To find the strain along [010] under uniaxial stress that gives TiO2 (C2/m) a volume per atom of 12.274 Å³ (within 0.010 Å³), we ran a series of PBE calculations in VASP 6.6.1. Only the settings -2, -1, 0, +1 and +2 % can be used here, so any value in between has to be judged from these runs.

Starting at 0 %, we obtain 12.198 Å³. The current value is too low, and stretching a crystal usually gives it more volume. This points to +1 % as the next setting. The run gives 12.245 Å³.

A linear estimate from the last two runs puts the target near +1.6 %. We run at +2 %, the closest available setting, and get 12.294 Å³. The search ends without a match. Settings +1 % and +2 % are adjacent and bracket the target of 12.274 Å³, yet both miss the tolerance. Of the two, +2 % comes closest with 12.294 Å³. Interpolating linearly between them puts the target at roughly +1.6 %.